## Searching crystals that contain magnesium for a target band gap

Among 12 crystals that contain magnesium, one with a band gap of 3.75 eV, within 0.10 eV, was searched for by calculating candidates one by one with PBE0@PBE in GPAW. All calculations were performed on structures relaxed beforehand with PBE. The mean atomic mass of each candidate is already known and listed below.

```json
[
  {"candidate": "MgZn3O4 (Cm)", "mean atomic mass (u)": 35.56},
  {"candidate": "Mg3ZnO4 (Pm-3m)", "mean atomic mass (u)": 25.29},
  {"candidate": "MgZn5O6 (Cm)", "mean atomic mass (u)": 37.27},
  {"candidate": "MgZnW2O8 (P2)", "mean atomic mass (u)": 48.78},
  {"candidate": "MgCd3Se4 (P3m1)", "mean atomic mass (u)": 84.68},
  {"candidate": "MgBeCd2Te4 (Cm)", "mean atomic mass (u)": 96.07},
  {"candidate": "MgZn2CdO4 (P3m1)", "mean atomic mass (u)": 41.43},
  {"candidate": "MgZnGa4O8 (F-43m)", "mean atomic mass (u)": 35.47},
  {"candidate": "Mg2Cd3Te4Se (Cm)", "mean atomic mass (u)": 97.52},
  {"candidate": "CaMgF4 (Cmcm)", "mean atomic mass (u)": 23.40},
  {"candidate": "MgS (wurtzite)", "mean atomic mass (u)": 28.18},
  {"candidate": "CaMg2Sb2 (P-3m1)", "mean atomic mass (u)": 66.44}
]
```

Guided by earlier results for crystals that contain magnesium, candidates were chosen on the basis that a higher mean atomic mass mostly goes with a smaller band gap among them.

1. The first candidate, Mg2Cd3Te4Se, gives a band gap of 2.49 eV.
2. With the value below the target, we turned to CaMg2Sb2, whose mean atomic mass is lower at 66.44 u, giving 2.03 eV.
3. Contrary to expectation, CaMg2Sb2 brought the result further away. Other factors besides the mean atomic mass play a role, and the search goes on. Next, MgZn5O6 was chosen for its lower mean atomic mass of 37.27 u, since the previous value was too low. It yields 3.53 eV.
4. Following the linear estimate of about 32.99 u for the mean atomic mass, the next candidate was MgZnGa4O8 (35.47 u), which yields 5.04 eV.
5. With the value above the target, we turned to MgZn3O4, whose mean atomic mass is higher at 35.56 u, giving 3.76 eV.

No other candidates were needed, because this crystal meets the target of 3.75 eV within the tolerance.